I want to find, among 11 crystals that contain caesium, one with a band gap of 4.739 eV, within 0.300 eV. I compute the candidates one after another with PBE0@PBE in GPAW 26.7.0. The crystal structures were relaxed beforehand with LDA.

The mean atomic mass is already known for each candidate:

```
candidate,structure,mean atomic mass (u)
CsPbBr3,I4/mcm,116.0
Cs3TaO8,I-42m,59.0
Cs2TaNbO6,P4/mmm,63.6
Cs2RbYF6,Fm-3m,55.4
Cs2LiYF6,Fm-3m,47.6
Cs2NaYF6,Fm-3m,49.2
Cs2RbTaO8,I-42m,55.0
CsZnBAsPO8,P1,34.1
CsKHI,P4mm,75.0
CsRb2TaO8,I-42m,51.1
Cs2GePbI6,Pmc2_1,130.7
```

Guide for the search: among crystals that contain caesium, earlier results show that a higher mean atomic mass mostly comes with a smaller band gap.

My first calculation is for Cs3TaO8. It gives 6.620 eV. Too high. The next candidate has a higher mean atomic mass: CsKHI (75.0 u). The result is 4.698 eV. This crystal is the one I was looking for, so the search ends here.